**Search for the biaxial strain in the (100) plane at which MoB (Cmcm) reaches a target volume per atom**

Runs with revTPSS in VASP 6.6.1 determine at which biaxial strain in the (100) plane the volume per atom of MoB (Cmcm) comes to 10.751 Å³, within 0.020 Å³. The available settings are limited to 0, +1.2, +2.4 and +3.6 %.

The search starts at 0 %, with a result of 10.256 Å³. So far the result is too low, and because stretching a crystal usually gives it more volume, the search moves to +2.4 %: 10.579 Å³.

Taking the last two runs as a straight line, the target falls at about +3.7 %. The closest setting available, +3.6 %, yields 10.746 Å³. This meets the target within the tolerance. The search ends after three runs.